This search aimed to find, among 10 crystals of space group R-3, one whose band gap came within 0.200 eV of 1.730 eV. Each candidate was calculated in turn with r2SCAN+D4 using the unnamed plane-wave code.

The table below lists the mean nearest-neighbour distance of the candidates, as obtained in earlier calculations.

| candidate | mean nearest-neighbour distance (Å) |
|---|---|
| LiBiO3 | 2.083 |
| AlBiO3 | 1.930 |
| RbAsF6 | 1.890 |
| Ga2O3 | 1.903 |
| La2AlInO6 | 2.030 |
| LuGaO3 | 1.994 |
| MgSbSe3 | 2.547 |
| RbPF6 | 1.782 |
| AlGaO3 | 1.872 |
| AgBiO3 | 2.157 |

Among crystals of space group R-3, earlier results had shown that a larger mean nearest-neighbour distance was mostly accompanied by a smaller band gap. I used this to choose the next candidate. First, AlBiO3 was calculated, with a result of 3.429 eV. As the result lay above the target, LiBiO3 was taken next for its larger mean nearest-neighbour distance of 2.083 Å, and it gave 1.753 eV. This crystal met the target within the tolerance, which concluded the search after two runs.